Here the question is at what biaxial strain in its plane the band gap of CrCl3 (single layer) comes to 1.56 eV within 0.01 eV, and it is answered by PBEsol calculations run in Quantum ESPRESSO. Only the settings 0, +1, +2 and +3 % were accessible in the calculations.

At 0 %, the initial value is 1.72 eV.

Here the opening run sat at a limit of the range and came out too high. The search therefore turns to the remaining side, where +1 % gives 1.66 eV.

Next, +3 % is chosen as the available setting nearest to +2.7 %, where a straight line through the last two results meets the target. It gives 1.56 eV.

The result meets the target of 1.56 eV within the tolerance, which ends the search.